To find where the mean nearest-neighbour distance of MgGeN2 (R3m) equals 1.8681 Å within 0.0010 Å, we vary the biaxial strain in the (0001) plane and calculate each setting with PBEsol in Quantum ESPRESSO 7.5. We compute this quantity only at -1.5, -0.75, 0, +0.75 and +1.5 %.

A first calculation at 0 % gives 1.8761 Å. With the current value too high, we turn to -1.5 %, because stretching a crystal usually moves its atoms apart. This run yields 1.8646 Å. From a linear estimate, the target lies at about -1.04 %. The nearest setting we can use is -0.75 %, and it yields 1.8703 Å. Between -1.5 % and -0.75 %, two adjacent settings, the result passes through the target of 1.8681 Å without either run landing within the tolerance. The better of the two is -0.75 %, at 1.8703 Å. A linear estimate puts the crossing at roughly -1.04 %.